The 10 crystals that contain tellurium considered here are calculated one at a time with r2SCAN+rVV10 in the unnamed code, until one gives a maximum zone-centre phonon frequency without LO shift of 148 cm⁻¹ within 4 cm⁻¹.

The following table gives, for each candidate, the volume per atom as found in earlier calculations.

| candidate | structure | volume per atom (Å³) |
|---|---|---|
| Sc3BiTe2Se4 | Cm | 27.267 |
| NbMoTe4 | P-6m2 | 26.434 |
| GaInTe2 | P6_3mc | 33.062 |
| Sn3TeSe5 | R3 | 27.463 |
| MoTeS | R3m | 21.449 |
| K5AgTe3 | P-62m | 42.362 |
| NbTe2 | R3m | 27.116 |
| MoTeSe | P-6m2 | 23.015 |
| MoTe2 | P-6m2 | 26.555 |
| Ga2TeSe | R3m | 27.460 |

In earlier results for crystals that contain tellurium, those with a larger volume per atom have mostly shown a lower maximum zone-centre phonon frequency without LO shift. The search makes use of this. Starting with NbMoTe4, one obtains 279 cm⁻¹. The value lies above the target, so GaInTe2, whose volume per atom of 33.062 Å³ is larger, is calculated next, giving 248 cm⁻¹. The result exceeds the target. The next candidate is therefore K5AgTe3, whose volume per atom is larger at 42.362 Å³, and it yields 149 cm⁻¹. The result falls within the tolerance of the target, so this is the crystal being sought.